**Screening crystals that contain gallium by shear modulus**

This entry follows a search among 12 crystals that contain gallium for a shear modulus of 96.8 GPa, to within 3.0 GPa. Each candidate was calculated in turn with PET-MAD-S 1.6 in UPET. Earlier calculations give the following values of volume per atom for the candidates.

```
candidate              volume per atom (Å³)
Ga4P3N (R3m)                           17.9
Y2Sc5GaN8 (P4/mmm)                     12.0
GaIn3Sb3P (Amm2)                       31.0
AlGa2P3 (I-4m2)                        20.3
Al3Ga3Sb2As2P2 (Pm)                    23.9
GaBSbAs (R3m)                          20.3
GaBAsN (R3m)                           12.7
Ga5InAs2N4 (P3m1)                      15.5
Ga4InSb3P2 (Imm2)                      26.2
Ga5AsN4 (I-4m2)                        13.2
GaInB2Sb4 (Cm)                         24.4
La2Al3Ga3PdPt3 (P3m1)                  18.5
```

For crystals that contain gallium, previous calculations suggest a simple rule: where the volume per atom is larger, the shear modulus is mostly lower. The next candidate is picked accordingly.

The first candidate is GaInB2Sb4, whose shear modulus comes out at 36.8 GPa. The value falls short, which points to a crystal with a smaller volume per atom. Next is Ga5AsN4 (13.2 Å³), giving 67.3 GPa. Too low, so we looked for a smaller volume per atom. The choice is Y2Sc5GaN8, whose volume per atom is 12.0 Å³, and the result is 136.3 GPa. Drawing a straight line through the two most recent results gives a volume per atom of roughly 12.7 Å³. Among those left, GaBAsN (12.7 Å³) is nearest, and its result is 98.8 GPa. At 98.8 GPa, the GaBAsN result meets the target, and four runs were needed in all.